The task was to set the strain along [010] under uniaxial stress so that BiSI (Pnma) had a minimum direct gap of 1.740 eV, within 0.005 eV. Calculations with PBE+D3(BJ) in the unnamed code answered it. Runs were possible only at -1.5, 0, +1.5 and +3 %.

A first run at 0 % came out at 1.773 eV. The value lay above the target. One run could not tell us which way to move. At +3 %, we got 1.704 eV. The linear estimate from the last two runs was about +1.4 %. The nearest setting we could use was +1.5 %. There the value was 1.737 eV. With 1.737 eV at +1.5 %, the target was met. In total we made three runs.